## Finding the right thickness of a film with (110) faces for the ionisation energy of AlP (zinc blende)

To find the thickness of a film with (110) faces at which AlP (zinc blende) has an ionisation energy of 5.829 eV (within 0.020 eV), I did a series of revPBE+D3(BJ) runs with CP2K 2026.2. These calculations start from structures relaxed earlier with PBEsol. The set-up only allows runs at 3.9, 7.7, 11.6 and 15.5 Å, so I can't check any intermediate values.

Starting at 3.9 Å, I obtained 6.121 eV.

The first run used a setting at one end of the range, and its result was too high. That leaves only the settings on one side, so I tried 7.7 Å next, which gave 5.820 eV. That falls within the tolerance, so no further runs were needed.